### Finding the share of Sb replaced by As for a target mean nearest-neighbour distance in Li3Sb (I4/mmm)

Calculations with MACE-MPA-0 in MACE are used to find a suitable share of Sb replaced by As for Li3Sb (I4/mmm). The target is a mean nearest-neighbour distance of 2.70 Å. The tolerance is 0.01 Å. Runs are possible only at the following settings: 0, 33.3, 66.7 and 100 %.

The first run is at 66.7 %. It gives 2.68 Å.

The target is higher than this result. A second point is needed to find the direction. At 0 %, the value is 2.84 Å.

Since the target lies between the values at 0 % and 66.7 %, the search narrows to that range. The next setting is 33.3 %. It gives 2.70 Å.

This value, 2.70 Å at 33.3 %, lies within the tolerance. The search is complete after three runs.